**Locating a target uniaxial stress for Mg2ZnCdSe4 (Pm) by scanning the strain along [100] under uniaxial stress**

Using UPET at the PET-MAD-S 1.6 level, we search for the strain along [100] under uniaxial stress that brings the uniaxial stress of Mg2ZnCdSe4 (Pm) to 1.39 GPa within 0.10 GPa. Runs are available at -2, -1, +1 and +2 % and at no intermediate values.

We start at +1 % and obtain 0.68 GPa.

The value so far is too low. Since more stretching needs more tensile stress, the next run uses +2 % and gives 1.36 GPa.

Since this matches the target of 1.39 GPa within the tolerance, no further runs are needed.